The question for W3Mo (Cmmm) is which share of W replaced by Zr gives a lattice parameter a of 3.168 Å within 0.001 Å. Runs with PBEsol in VASP 6.6.1 settle it. The setting can take the values 0, 4.17, 8.33 and 16.67 %, and runs at intermediate settings are not possible.

The search begins at 8.33 %, which gives 3.162 Å. Too low, but a single run does not tell us the direction. At 0 % the result is 3.149 Å. Wrong direction: the next run goes to 16.67 %, on the opposite side, and yields 3.168 Å. The result is close enough to 3.168 Å, and no further runs are needed.

Table of runs to date, in the order performed:

| share replaced (%) | a (Å) |
|---|---|
| 8.33 | 3.162 |
| 0 | 3.149 |
| 16.67 | 3.168 |